I wanted to know at which biaxial strain in the (110) plane the mean nearest-neighbour distance of BaCaNb2O6 (P4/mmm) would come to 2.176 Å, within 0.001 Å. This was worked out with PBEsol calculations in VASP. The only settings at which runs could be carried out were -1.5, -0.75, 0, +0.75 and +1.5 %.

A first run was made at 0 %. It gave 2.166 Å. At this point the value was too low. From physics, stretching a crystal usually moves its atoms apart. Following this, +1.5 % was run next and gave 2.176 Å. This met the target of 2.176 Å within the tolerance, so the search was complete.